Which of the films that contain selenium had the wanted minimum direct gap

Which of 10 films that contain selenium had a minimum direct gap of 0.92 eV, within 0.07 eV? The minimum direct gap was calculated for one candidate at a time with LDA in CP2K. The table below shows the mean nearest-neighbour distance for every candidate, taken from earlier calculations.

| candidate | crystal structure | film | mean nearest-neighbour distance (Å) |
|---|---|---|---|
| Cd2SeS(110) | P4/mmm | 5.5 Å | 2.642 |
| Zn3Hg2SeS4(010) | Imm2 | 5.9 Å | 2.337 |
| Ti3SeO5(001) | – | 14 Å, Se at the surface | 1.876 |
| ZnCd4Se2S3(100) | Imm2 | 8.2 Å | 2.416 |
| Zn2TeSe(11-20) | P3m1 | 4.1 Å | 2.399 |
| K3Se2Cl3O7(010) | – | 8 Å, Se at the surface | 1.819 |
| Pb4SeS3(10-10) | R-3m | 6.1 Å | 2.668 |
| AlTlSeS(11-20) | R3m | 7.3 Å | 2.504 |
| Cd3TeSe2(10-10) | – | 11 Å, Te at the surface | 2.626 |
| Ge2PbSe3(001) | – | 9 Å, Ge at the surface | 2.763 |

The choice of candidates drew on a pattern seen earlier in films that contain selenium: where the mean nearest-neighbour distance was larger, the minimum direct gap was mostly smaller. The calculation for Zn2TeSe(11-20), the first candidate, gave 2.88 eV. Too high, and the search moved to a larger mean nearest-neighbour distance, choosing Ge2PbSe3(001) (2.763 Å), which gave 0.58 eV. A linear estimate from the last two results pointed to a mean nearest-neighbour distance of roughly 2.709 Å. The closest candidate left was Pb4SeS3(10-10) (2.668 Å), which gave 0.40 eV. With Pb4SeS3(10-10), the result drifted away from the target, showing that the mean nearest-neighbour distance was not the whole story. The search carried on. Since the value was below the target, ZnCd4Se2S3(100) was tried next, with a smaller mean nearest-neighbour distance of 2.416 Å. The result was 1.61 eV. A straight line through the last two results put the target at a mean nearest-neighbour distance of about 2.560 Å. Of the remaining candidates, AlTlSeS(11-20) came nearest, with 2.504 Å, and it gave 0.94 eV. With that result, the search had found its crystal after five runs.